### Search for a transverse speed of sound target among crystals that contain arsenic

Problem: which of 11 crystals that contain arsenic has a transverse speed of sound of 1.1 km/s within 0.1 km/s? The transverse speed of sound is calculated one candidate at a time with PET-MAD-S 1.6 in UPET 0.3.1.

The following table gives the known mean atomic mass of all candidates.

```json
[
  {"candidate": "Zr5As4", "structure": "P6_3/mcm", "mean atomic mass (u)": 84.0},
  {"candidate": "CsHg4As3", "structure": "P4/mmm", "mean atomic mass (u)": 145.0},
  {"candidate": "Ba4Cu4SbAsP2", "structure": "Imm2", "mean atomic mass (u)": 88.5},
  {"candidate": "Al2GaIn2Sb3As2", "structure": "Pm", "mean atomic mass (u)": 86.8},
  {"candidate": "AlIn4As4P", "structure": "R3m", "mean atomic mass (u)": 81.7},
  {"candidate": "GaIn2Sb2As", "structure": "Cm", "mean atomic mass (u)": 103.0},
  {"candidate": "Sr2Ag2BiAs", "structure": "P-6m2", "mean atomic mass (u)": 112.5},
  {"candidate": "Al2Ga2SbAs3", "structure": "P3m1", "mean atomic mass (u)": 67.5},
  {"candidate": "Al7Ga2InSb6As4", "structure": "Pm", "mean atomic mass (u)": 73.7},
  {"candidate": "In3SbAs2", "structure": "I-4m2", "mean atomic mass (u)": 102.7},
  {"candidate": "Al5As3P2", "structure": "R3m", "mean atomic mass (u)": 42.2}
]
```

In earlier results for crystals that contain arsenic, the transverse speed of sound mostly falls as the mean atomic mass rises: a higher mean atomic mass goes with a lower transverse speed of sound. The candidates are chosen accordingly.

Calculation begins with Sr2Ag2BiAs, which gives 2.0 km/s. Too high. Next: CsHg4As3, with a higher mean atomic mass (145.0 u). Result: 1.1 km/s. With this result the crystal matches the target of 1.1 km/s within the tolerance, and the search stops.